This search determines the strain along [0001] under uniaxial stress that gives Co2Ir (CdI2 type) a maximum atomic spin moment of 1.633 μB within 0.006 μB. Each run is a PBEsol calculation in ABINIT. Only the following settings can be computed: -2.4, -1.2, 0, +1.2 and +2.4 %.

A first run at 0 % yields 1.665 μB.

This is above the target, and one run does not show which direction lowers it, so a second run is made at -1.2 %. It gives 1.637 μB.

The result lies close enough to the target of 1.633 μB, so no further run is needed.